## Selecting from crystals that contain germanium by bulk modulus

Among 13 crystals that contain germanium, we want one with a bulk modulus of 172.6 GPa, give or take 6.0 GPa. The calculations use SevenNet-l3i5 in SevenNet and treat one candidate per run.

Earlier calculations give the formation energy of each candidate, listed in the table below.

```
candidate,formation energy (eV/atom)
CoIrSi2Ge2 (R-3m),-0.3044
Ta3Si2Ge4 (C222),-0.2955
HgGeSnO (R3m),-0.1941
Mg2Zn2SiGeO8 (Imm2),-2.1170
Si2GeSnO8 (Pm),-2.0172
SiGe (Cm),0.0057
TiGeO3 (cubic perovskite),-1.9348
ZnGeSeC (I2_12_12_1),0.2043
Mg4Zr2SiGeN8 (P1),-0.9898
Si2Ge3Pb (I-4m2),0.1227
Si4GeSnN8 (P1),-0.5769
Ni4Si3Ge (P2_1),-0.3685
Mg2HfGeO6 (R3),-2.6207
```

Among crystals that contain germanium, a higher formation energy has mostly gone with a lower bulk modulus in earlier results, and the search uses this to choose the next candidate.

Our first calculation, for Ta3Si2Ge4, gives a bulk modulus of 155.9 GPa. That is too low, so the next candidate has a lower formation energy: Si4GeSnN8, with -0.5769 eV/atom. It gives 214.3 GPa. A linear estimate based on the last two results points to a formation energy of about -0.3760 eV/atom. The nearest candidate still available is Ni4Si3Ge, with -0.3685 eV/atom. It gives 168.6 GPa. That settles it after three runs: this crystal is the one we were looking for.